For PbS (rock salt), the share of S replaced by Se is varied until the Debye temperature is 214 K within 1 K. All runs use PBE in GPAW. No settings other than 0, 25, 50, 75 and 100 % are available for runs.

At 50 % the result is 207 K.

The result lies below the target, and a single run gives no direction. The run at 75 % gives 201 K.

Taking the last two runs as a straight line, the target falls at about 21 %. The closest setting available, 25 %, yields 214 K.

This meets the target within the tolerance. The search ends after three runs.